We seek, among 10 crystals of space group Cc that contain sulfur, a crystal whose shear modulus is 13.02 GPa to within 0.50 GPa. Each candidate is calculated in turn using PET-OMAD-S in UPET. Earlier calculations give the following values of formation energy for the candidates.

\begin{tabular}{lr}
\hline
candidate & formation energy (eV/atom) \\
\hline
GaCuSeS & -0.532 \\
Ag2HgSnTe3S & -0.113 \\
AgHgPS3 & -0.170 \\
AlInS3 & -0.790 \\
GaInS3 & -0.609 \\
CdAg2SnTe3S & -0.182 \\
Ga2S3 & -0.691 \\
Cu2HgPbSeS3 & -0.217 \\
Ga2TeSeS & -0.516 \\
AlGaTeS2 & -0.709 \\
\hline
\end{tabular}

Among crystals of space group Cc that contain sulfur, a higher formation energy mostly goes with a lower shear modulus, according to earlier results. The search uses this rule.

1. For Ga2TeSeS, the first candidate, the calculation gives 18.30 GPa.
2. The value exceeds the target, so the choice moves to a higher formation energy. CdAg2SnTe3S (−0.182 eV/atom) gives 13.22 GPa.

The condition is satisfied, and the search is complete after two runs.